Among 12 crystals of space group I4/mcm, a crystal with a formation energy of -0.55 eV/atom, within 0.10 eV/atom, was sought by calculating the formation energy of one candidate after another with LDA in SIESTA.

Values of the mean nearest-neighbour distance from earlier calculations are available for all candidates and are given in the table.

\begin{tabular}{lr}
\hline
candidate & mean nearest-neighbour distance (Å) \\
\hline
ScInO3 & 2.090 \\
PbS2 & 2.413 \\
PdPb2 & 2.927 \\
MgTiO3 & 1.969 \\
In2Ni & 2.672 \\
InTe & 2.987 \\
SrSbNO2 & 2.139 \\
SrBiNO2 & 2.240 \\
MgZrO3 & 2.094 \\
Al2Pt & 2.613 \\
MgHfO3 & 2.078 \\
ZnPbSe2 & 2.668 \\
\hline
\end{tabular}

The choice was guided by earlier results for crystals of space group I4/mcm, in which a larger mean nearest-neighbour distance usually accompanied a higher formation energy.

1. The first candidate is SrSbNO2, whose formation energy comes out as -1.74 eV/atom.
2. The result lies below the target, and the search moves to a larger mean nearest-neighbour distance. For PbS2 (2.413 Å) the calculation yields -0.50 eV/atom.

This crystal is therefore the one that was sought, and the search ended there.